The aim was to find the share of La replaced by Y at which the volume per atom of La2O3 (P-3m1) came to 16.00 Å³, within 0.10 Å³. The runs used PBEsol in VASP. Only a fixed set of settings was available for the simulations: 0, 25, 50, 75 and 100 %.

The search began at 100 %, which gave 13.25 Å³.

Since the first run, at one end of the settings, had landed too low, the remaining candidates all lay on one side of it. The calculation at 75 % followed and returned 13.94 Å³.

According to a linear estimate from the last two points, the target lay at about 0 %. The run at 0 %, the nearest setting, gave 15.94 Å³.

That was close enough to 16.00 Å³, and the search ended after three runs.